Goal: find the strain along [001] under uniaxial stress at which the minimum direct gap of GaAlN2 (P-4m2) reaches 2.82 eV, within 0.01 eV. Calculations with WC in FLEUR are used to answer this. Before these calculations, all crystal structures had been relaxed with PBEsol. Available settings for the runs: -3, -2, -1 and 0 %, and no others.

Starting point -2 % yields 2.85 eV.

Above target so far. To find out which way to go, the next run is at -1 % and gives 2.82 eV. Close enough to 2.82 eV. Done after two runs.